At which biaxial strain in the (100) plane does the density of Ti4Si3Ge (P2/m) come to 4.78 g/cm³, to within 0.01 g/cm³? Calculations with PBE in VASP are used to find out. Only the settings -1, 0, +1 and +2 % can be run.

At 0 %, the calculated value is 4.80 g/cm³. The last value is too high. Because stretching a crystal usually lowers its density, the search moves to +1 %. The result there is 4.75 g/cm³. The search ends without a match. Between the adjacent settings 0 % and +1 % the result crosses the target of 4.78 g/cm³, yet both results lie outside the tolerance. Best result: 4.80 g/cm³, at 0 %. Estimated setting for 4.78 g/cm³ by linear interpolation: about +0.4 %.